Here we search for the strain along [010] under uniaxial stress that gives HfTi7Si8 (Pm) a transverse strain of -0.299 %, within 0.030 %. Each run is a calculation with MACE-MPA-0 in MACE. One practical point before we go on: calculations can be done only at -1, -0.5, +0.5 and +1 %.

The first run, at -0.5 %, gives 0.164 %. The value so far is too high. Since a crystal that is stretched in one direction usually shrinks across it, the next run uses +1 %, and it gives -0.319 %. That is close enough to the target of -0.299 %, so the search stops here after two runs.